# Screening crystals that contain indium for a given longitudinal speed of sound

The task is to find a longitudinal speed of sound of 3.43 km/s, within 0.09 km/s, among 12 crystals that contain indium. Candidates are calculated one at a time using PET-OMat-S in UPET 0.3.1.

For every candidate, the mean atomic mass is known beforehand and given below.

```json
[
  {"candidate": "CsRbInAgCl6", "structure": "F-43m", "mean atomic mass (u)": 65.38},
  {"candidate": "Ga3InAs2N2", "structure": "Fmm2", "mean atomic mass (u)": 62.73},
  {"candidate": "InNiAu2", "structure": "Pmmm", "mean atomic mass (u)": 141.86},
  {"candidate": "In4As3P", "structure": "I-42m", "mean atomic mass (u)": 89.38},
  {"candidate": "AlIn2Sb2P", "structure": "P3m1", "mean atomic mass (u)": 88.52},
  {"candidate": "InN", "structure": "rock salt", "mean atomic mass (u)": 64.41},
  {"candidate": "La2In8Co", "structure": "P4/mmm", "mean atomic mass (u)": 114.12},
  {"candidate": "In3BP4", "structure": "P-43m", "mean atomic mass (u)": 59.90},
  {"candidate": "In4SbAs3", "structure": "Amm2", "mean atomic mass (u)": 100.73},
  {"candidate": "Sc2AlIn2N5", "structure": "C2/m", "mean atomic mass (u)": 41.66},
  {"candidate": "InCu4Bi", "structure": "F-43m", "mean atomic mass (u)": 96.33},
  {"candidate": "GaInSbN", "structure": "R3m", "mean atomic mass (u)": 80.08}
]
```

For crystals that contain indium, earlier results link a higher mean atomic mass to a lower longitudinal speed of sound in most cases. Candidates are picked with this in mind.

1. The first result, for In4SbAs3, is 3.73 km/s.
2. Since the value is above the target, we turn to La2In8Co, with a higher mean atomic mass of 114.12 u. It returns 3.60 km/s.
3. A straight line through the last two results puts the target at a mean atomic mass of about 131.63 u. Of the remaining candidates, InNiAu2 comes nearest (141.86 u), and it gives 3.43 km/s.

That meets the target of 3.43 km/s within the tolerance. The search ends here, after three runs.